### Selecting from films that contain nitrogen by ionisation energy

The task is to find, among 10 films that contain nitrogen, a crystal with an ionisation energy of 5.614 eV, within 0.100 eV. The ionisation energy is computed for one candidate after another, using r2SCAN in the unnamed code.

We already know the mean nearest-neighbour distance for every candidate from earlier calculations. They are collected in the following table.

| candidate | crystal structure | film | mean nearest-neighbour distance (Å) |
|---|---|---|---|
| AlGa3P2N2(010) | Cm | 5.3 Å | 1.9919 |
| Sc3GaIn2N6(010) | C2/m | 9.6 Å | 2.1144 |
| Sc3GaN4(100) | I4/mmm | 4.5 Å | 2.1021 |
| Mg3N2(10-10) | P6_3/mmc | 12.0 Å | 2.0476 |
| SiGeSnN4(010) | P2_1/m | 6.3 Å | 1.7552 |
| GaAlN2(11-20) | P3m1 | 4.8 Å | 1.8364 |
| ScAlGaN3(11-20) | P3m1 | 9.7 Å | 1.9047 |
| Al2PN(11-20) | P3m1 | 10.5 Å | 1.9750 |
| Si2N2O(010) | Cmc2_1 | 5.5 Å | 1.6261 |
| Sr2NF(001) | Fd-3m | 5.3 Å | 2.4834 |

For films that contain nitrogen, earlier results link the mean nearest-neighbour distance to the ionisation energy. A larger mean nearest-neighbour distance mostly comes with a lower ionisation energy. The search follows this trend.

We start with ScAlGaN3(11-20). The calculation gives 4.674 eV.

That value is too low. A smaller mean nearest-neighbour distance should help, so we try SiGeSnN4(010) (1.7552 Å). The result is 6.117 eV.

From the last two points, a straight line predicts a mean nearest-neighbour distance of roughly 1.8073 Å. The nearest remaining crystal is GaAlN2(11-20), with 1.8364 Å. It yields 5.603 eV.

The result agrees with the target 5.614 eV within the tolerance. The search ends with this crystal after three runs.